The aim is to find the biaxial strain in the (110) plane at which InSb (zinc blende) has a volume per atom of 35.152 Å³, to within 0.070 Å³. The runs use PBEsol in VASP 6.6.1. Keep in mind that runs are restricted to -1, 0, +1 and +2 %.

At 0 %, the result is 34.690 Å³. We are too low at the moment. Since stretching a crystal usually gives it more volume, +2 % is the sensible next step. It comes out at 35.594 Å³. Going by a straight line through the last two results, the target should be near +1.0 %. At +1 %, the nearest setting, we get 35.120 Å³. This meets the target, and we stop.